Among 12 crystals that contain nitrogen, I'm looking for one whose elastic constant C44 comes to 72.3 GPa, within 6.0 GPa. Method: PBEsol in VASP, one candidate per run. Earlier calculations give the formation energy of every candidate, listed below.

\begin{tabular}{lr}
\hline
candidate & formation energy (eV/atom) \\
\hline
ScAlIn2N4 (P3m1) & -0.747 \\
GaNO4 (I-4) & -0.719 \\
LiCdN (half-Heusler) & -0.033 \\
Ti3CN2 (P-3m1) & -1.629 \\
MgSiN2 (I-42d) & -1.292 \\
Zr3Si3N8 (R3) & -1.246 \\
GaCo3N (Pm-3m) & -0.266 \\
BaNa2NCl (P4/mmm) & -0.733 \\
Ge3N4 (P6\_3/m) & -0.209 \\
Y2ScInN4 (R-3m) & -1.404 \\
Ti4AlSiN2 (P-6m2) & -1.347 \\
ScN (zinc blende) & -1.721 \\
\hline
\end{tabular}

For crystals that contain nitrogen, previous results show the elastic constant C44 is mostly lower where the formation energy is higher. We use this to pick the next candidate.

ScAlIn2N4 goes first and comes out at 52.7 GPa.

The result is below the target, so the next candidate should have a lower formation energy. Zr3Si3N8 has -1.246 eV/atom and comes out at 66.7 GPa.

So this crystal is the one, and no further candidates need checking.